# Finding a crystal with the right formation energy among crystals of space group Pmm2

The task is to find, among 14 crystals of space group Pmm2, a crystal with a formation energy of −1.791 eV/atom, to within 0.090 eV/atom, calculating one candidate at a time with r2SCAN in VASP. The earlier calculations give us the mean nearest-neighbour distance of every candidate, as the table shows:

| candidate | mean nearest-neighbour distance (Å) |
|---|---|
| LiScTeS | 2.52 |
| NbPb2BiO6 | 2.08 |
| LuYZrTa | 3.10 |
| ZrTi2NbSi4 | 2.62 |
| Zn8Te7Se | 2.60 |
| Zr2TiNbSi8 | 2.54 |
| TaFePb2O6 | 2.02 |
| AgPt2IrMo4 | 2.74 |
| HgPbTeS | 2.77 |
| K2NbBiO6 | 2.15 |
| Ta5MoN6 | 2.21 |
| AlGaIn2SbAs3 | 2.55 |
| CoRu3 | 2.59 |
| Si5C3 | 1.95 |

Among earlier results for crystals of space group Pmm2, those with a larger mean nearest-neighbour distance mostly have a higher formation energy, so that is what guides the choice here. Beginning with Zr2TiNbSi8, we get a formation energy of −0.554 eV/atom. The value lies above the target. A crystal with a smaller mean nearest-neighbour distance should help, so NbPb2BiO6 (2.08 Å) is next, giving −1.820 eV/atom. With that result, close to −1.791 eV/atom, this crystal is the one the search was looking for.